### Selection among crystals of space group P-43m by shear modulus

A crystal with a shear modulus of 43.9 GPa within 1.0 GPa is sought among 8 crystals of space group P-43m. The calculations, performed one candidate at a time, employ PBE+D3 in CP2K 2026.2.

Previously calculated values of the mean nearest-neighbour distance are available for all candidates and are reported in the table that follows.

| candidate | mean nearest-neighbour distance (Å) |
|---|---|
| Cd3HgTe4 | 2.8381 |
| Ga4SbP3 | 2.4330 |
| Cd4Se3S | 2.5954 |
| B4SbAs3 | 2.1172 |
| Al4SbAs3 | 2.5124 |
| Ga4Sb3P | 2.5278 |
| Cd4SeS3 | 2.5624 |
| CuAg3I4 | 2.7056 |

Within crystals of space group P-43m, a larger mean nearest-neighbour distance has mostly been found together with a lower shear modulus in previous results, and this observation informs which candidate is examined next.

Calculation of the shear modulus of Ga4Sb3P, the first candidate, gives 33.9 GPa. With the result too low, Ga4SbP3 is selected for its smaller mean nearest-neighbour distance (2.4330 Å). Its calculated value is 44.0 GPa. Accordingly, this is the crystal in question, and the search ends here.